I want the biaxial strain in the (001) plane that brings the density of SrNbO3 (cubic perovskite) to 5.79 g/cm³, within 0.01 g/cm³, and I find it through PBE calculations in VASP 6.6.1. Only the following settings can be used for a run: -2.25, -1.5, -0.75 and 0 %.

I start at 0 %, which gives 5.66 g/cm³. The value so far is too low. Since stretching a crystal usually lowers its density, I moved to -0.75 %, which gave 5.72 g/cm³.

The straight line through the last two results crosses the target at about -1.63 %. At the nearest setting, -1.5 %, I get 5.78 g/cm³. So the answer is -1.5 %, with 5.78 g/cm³, found in three runs.